For Ga3Pd7 (C2/m), the question is which biaxial strain in the (001) plane brings the density to 10.778 g/cm³, within 0.010 g/cm³. This is answered by calculations with r2SCAN in VASP. Runs are limited to -3, -2, -1 and 0 %, and no intermediate settings are available.

A first calculation is made at −1 % and gives 10.864 g/cm³. So far the value is too high. It is known that stretching a crystal usually lowers its density. The search therefore moves to 0 %, which gives 10.779 g/cm³. This agrees with the target of 10.778 g/cm³ within the tolerance, and the search ends after two runs.